Among 15 crystals that contain tin, one with a mean nearest-neighbour distance within 0.0300 Å of 2.0197 Å is sought. Calculations are performed with rev-vdW-DF2 in VASP 6.6.1 for a single candidate at a time.

The following table gives the known mean atomic mass for every candidate.

```
candidate     structure  mean atomic mass (u)
CdSnS2           P4/nmm                  73.8
GeSnSe2              Cm                  87.3
SnPbSe2          Pmn2_1                 121.0
HfSn4Se10         P-3m1                  96.2
SnS2             P6_3mc                  60.9
Sn4Te3Se5            Pm                 104.4
TiSn3S8              Pm                  55.0
CuSn2O3          P4/nmm                  58.2
SnO         zinc blende                  67.4
LiSi4Sn2           Amm2                  51.0
WSnTe3Se           P3m1                 127.4
ZrSn2Se3S3           Cm                  73.5
Mo3SnTe8           Pmm2                 118.9
Si4Ge2SnC3         Imm2                  41.2
CdSnTeS          Pmn2_1                  97.7
```

For crystals that contain tin, earlier results indicate that the mean nearest-neighbour distance is mostly larger where the mean atomic mass is higher. This trend is used to choose the next candidate.

The first candidate is CdSnTeS, with a calculated mean nearest-neighbour distance of 2.7218 Å.

The value is above the target. A lower mean atomic mass is therefore sought, and Si4Ge2SnC3 (41.2 u) is calculated next, giving 2.0375 Å.

Accordingly, this is the crystal sought, and the search is concluded.